Sought is the volume per atom that brings the pressure of V (fcc) to -12.9 GPa, to within 2.0 GPa, as calculated with LDA in the unnamed plane-wave code. The setting must be one of 11.946, 12.466, 12.985 and 14.024 Å³, as no other runs are possible.

A first calculation at 11.946 Å³ yields 19.4 GPa. Next step: 12.985 Å³, chosen because the value is too high and a smaller volume means a higher pressure. This run gives 0.0 GPa. A straight line through the last two runs reaches the target at about 13.68 Å³. The nearest available setting is 14.024 Å³, which gives -13.4 GPa. This is within the tolerance, so the search ends here.

All runs described above are listed below in the order in which they were made.

```
volume per atom (Å³)  pressure (GPa)
11.946                          19.4
12.985                           0.0
14.024                         -13.4
```